For AlIn2BSb4 (Pmm2), the share of Sb replaced by As giving a mean nearest-neighbour distance of 2.30 Å within 0.01 Å is sought by calculation (LDA, GPAW). Available settings for the runs: 0, 12.5, 62.5, 87.5 and 100 %. No other values can be run.

At 87.5 % the first run gives 2.32 Å. Too high. One run does not show which way to go, so a second run at 12.5 %: 2.44 Å. Straight-line estimate: 100 %. Next run at the nearest available setting, 100 %. Result 2.30 Å. The target was 2.30 Å, and this result is within tolerance. Done.